# Screening crystals that contain tantalum for a target volume per atom

Among 13 crystals that contain tantalum, the aim is a volume per atom of 16.380 Å³ within 0.400 Å³. Candidates are calculated one after another with PBEsol in VASP.

The mean atomic mass, already known, is listed for each candidate below.

| candidate | structure | mean atomic mass (u) |
|---|---|---|
| TaFePb2O6 | P4/mmm | 75 |
| Ta5Mo3N8 | Amm2 | 82 |
| Sc3TaO7 | C222_1 | 39 |
| TiTaC2 | P4/mmm | 63 |
| Ta3Nb3V2N8 | P3m1 | 65 |
| Ta4Co7Ni | C2/m | 100 |
| Zr4Ta2NiGe2 | Amm2 | 103 |
| Ta2AsP | Cm | 117 |
| Ti4TaN5 | P-6m2 | 44 |
| ScTaSn2 | Pmn2_1 | 116 |
| Ta2Se3 | P2_1/m | 120 |
| TaNbC2 | C2/c | 74 |
| TaSi | rock salt | 105 |

Earlier results for crystals that contain tantalum show that those with a higher mean atomic mass mostly also have a larger volume per atom. This guides the choice of candidates.

Starting with Ta5Mo3N8, the calculation gives 10.243 Å³. Since the result is too low, the next candidate has a higher mean atomic mass. Ta2Se3, with 120 u, gives 19.398 Å³. Next is TaSi, with a mean atomic mass of 105 u, closest among the remaining candidates to the estimate of 107 u from a straight line through the last two results. It gives 16.620 Å³. This is the crystal that was looked for, and the search ends here.